The search covers 11 crystals that contain iodine. The goal is an effective hole mass of 0.221 mₑ, within 0.030 mₑ. One by one, candidates get a PBEsol calculation in GPAW. Earlier calculations give the band gap of each candidate. The table lists them.

\begin{tabular}{lrr}
\hline
candidate & structure & band gap (eV) \\
\hline
BaLaBiI8 & C2 & 1.16 \\
RbCaI3 & Pnma & 3.37 \\
CsIO3 & R3m & 2.36 \\
Na3I2Br & P-6m2 & 3.12 \\
RbSr2AsI2 & P-6m2 & 0.81 \\
Na3Li3I2Cl4 & P2/m & 2.96 \\
Cs2Mg2I3BrCl2 & Pm & 3.70 \\
In2IBr & Amm2 & 0.65 \\
CsKAgBiI2Br4 & I-4m2 & 0.81 \\
Rb2Ge2I3Br3 & Cm & 0.44 \\
Mg4IBr7 & Cm & 2.88 \\
\hline
\end{tabular}

Earlier results for crystals that contain iodine show a pattern. Those with a larger band gap mostly have a larger effective hole mass. This guides the choice of the next candidate.

We start with BaLaBiI8. The result is 0.808 mₑ.

The result is above the target. We turn to a crystal with a smaller band gap: Rb2Ge2I3Br3, at 0.44 eV. Its result is 0.050 mₑ.

A linear estimate points to a band gap near 0.60 eV. The nearest remaining candidate is In2IBr, with 0.65 eV. Its result is 0.212 mₑ.

That matches the target of 0.221 mₑ. The search ends here, after three runs.